We look for a band gap of 2.991 eV, within 0.100 eV, among 13 crystals that contain germanium. The candidates are calculated one after the other with r2SCAN+rVV10, run in the unnamed code.

The table below gives the mean atomic mass of each candidate, which is known in advance.

| candidate | mean atomic mass (u) |
|---|---|
| SrRhGe3 (I4mm) | 81.7 |
| ZrSi3Ge2C2 (P3m1) | 43.1 |
| Ge4SnTe4Se (R3m) | 99.9 |
| TiPdGe (P-62m) | 75.6 |
| SiGeSn2O8 (P2) | 38.8 |
| InGe (zinc blende) | 93.7 |
| Cs2Ge2O3 (R-3m) | 65.6 |
| GePb4C3 (R3m) | 117.2 |
| MgTiGe2O5 (P3m1) | 33.0 |
| TiGeO4 (F-43m) | 30.7 |
| GeO (P4/nmm) | 44.3 |
| GeSb2S4 (R3m) | 63.5 |
| MgGe5O6 (Pmm2) | 40.3 |

For crystals that contain germanium, earlier results suggest a pattern. Where the mean atomic mass is higher, the band gap is mostly smaller. We let this guide the search. The search opens with GePb4C3, whose band gap turns out to be 0.000 eV. The result falls short of the target. So we look for a lower mean atomic mass and take GeSb2S4, with 63.5 u. Its result is 0.243 eV. That is too low, so next we pick a crystal with a lower mean atomic mass: TiGeO4, at 30.7 u. It gives 4.888 eV. The last two results define a straight line. It reaches the target at a mean atomic mass of roughly 44.1 u, so we take GeO, with 44.3 u. The result is 1.030 eV. A linear estimate from the last two results points to a mean atomic mass of about 37.4 u. Among the remaining crystals, SiGeSn2O8 is closest at 38.8 u, and it yields 2.964 eV. That value is near enough to the target, and we stop here with this crystal.